# Screening crystals that contain niobium for a given formation energy

We search 11 crystals that contain niobium for a formation energy of −2.599 eV/atom, allowing 0.100 eV/atom. The formation energy of each candidate is computed separately with OFR2 in VASP 6.6.1.

We start from the mean atomic mass of each candidate, already available and shown below.

| candidate | structure | mean atomic mass (u) |
|---|---|---|
| CsNbO3 | P4mm | 54.8 |
| ZrNb2WN4 | P3m1 | 64.6 |
| Nb6AlSn | Pm-3 | 87.9 |
| NbGaO4 | P2/c | 37.8 |
| Ta5Nb | R-3m | 166.3 |
| BaSrNbAlO6 | F-43m | 44.1 |
| Nb4C3N | Fmm2 | 52.7 |
| HfNbSi | Ima2 | 99.8 |
| NbGe2 | I4/mmm | 79.4 |
| TaNb5 | F-43m | 107.6 |
| NaNbO3 | P4mm | 32.8 |

In earlier results for crystals that contain niobium, the mean atomic mass and the formation energy mostly rose together, with a higher mean atomic mass matching a higher formation energy. This informs which candidate comes next.

We begin with ZrNb2WN4, which gives −1.199 eV/atom. To bring the value down, the next candidate has a lower mean atomic mass. This is NaNbO3 at 32.8 u, giving −2.590 eV/atom. With −2.590 eV/atom, NaNbO3 reaches the target of −2.599 eV/atom after two runs.